## A target formation energy among crystals of space group R3

The search covers 11 crystals of space group R3. For each candidate, VASP calculates the formation energy with rev-vdW-DF2. The target is -1.087 eV/atom, with a tolerance of 0.070 eV/atom. Earlier calculations provide the starting data. The table lists the mean nearest-neighbour distance for each candidate.

| candidate | mean nearest-neighbour distance (Å) |
|---|---|
| CrCoCl6 | 2.262 |
| Mo2GeSnTe6 | 2.765 |
| CrFeBr3F3 | 2.156 |
| Pt3Te4Se2 | 2.643 |
| MgHf2GeO6 | 2.069 |
| ZrTiPtSe6 | 2.578 |
| LiTaAuBr6 | 2.579 |
| CrSiSnO6 | 1.841 |
| MoSiSnO6 | 1.858 |
| VP2S6 | 2.088 |
| GeSn3O6 | 2.053 |

Among crystals of space group R3, a larger mean nearest-neighbour distance mostly goes with a higher formation energy. The search uses this to choose the next candidate.

Mo2GeSnTe6 is calculated first. It gives 0.048 eV/atom. The value exceeds the target. A crystal with a smaller mean nearest-neighbour distance is chosen next: CrCoCl6, at 2.262 Å. It gives -1.039 eV/atom. This crystal meets the tolerance. The search among candidates is complete.